The target is a mean nearest-neighbour distance of 2.8237 Å for TiWSn4 (Fdd2), within 0.0090 Å. The setting to vary is share of Sn replaced by Al. Each run uses PBEsol in SIESTA. The settings at which a calculation may be performed are restricted to 0, 25, 50, 75 and 100 %.

The first run is at 50 %. It gives 2.7102 Å. The result falls short of the target. A second run is needed to find the direction. At 25 % the value is 2.7688 Å.

A straight line through the last two runs reaches the target at about 2 %. The nearest available setting is 0 %. It gives 2.8271 Å. The target is met within the tolerance. That ends the search after three runs.